The task in this entry is to find, among 11 sheets that contain tellurium, one whose maximum atomic spin moment is 3.38 μB within 0.10 μB. Each candidate is calculated separately with PBE in FLEUR.

The density of states near the Fermi level of each candidate is known from earlier calculations and is listed below.

```
candidate   DOS within 0.2 eV of the Fermi level (states/eV per atom)
ZrMoTe2Se2                                                       0.66
MnInBiTe4                                                        0.24
CrTe2                                                            0.60
CoSb2Te4                                                         0.43
HfMnPTe2                                                         0.42
CoBiSbTe4                                                        0.45
MnGaBiTe4                                                        0.37
NiBiSbTe4                                                        0.61
VPt2Te6                                                          0.46
VWTeSe3                                                          0.49
FeBiSbTe4                                                        0.60
```

Earlier results for sheets that contain tellurium show that those with a higher density of states near the Fermi level mostly have a smaller maximum atomic spin moment, and I use this to guide the choice. A first calculation, for MnGaBiTe4, gives a maximum atomic spin moment of 4.12 μB. That is too high, so I turn to a crystal with a higher density of states near the Fermi level: HfMnPTe2, whose density of states near the Fermi level is 0.42 states/eV per atom. It gives 3.37 μB. This crystal fits 3.38 μB, and it ends the search after two runs.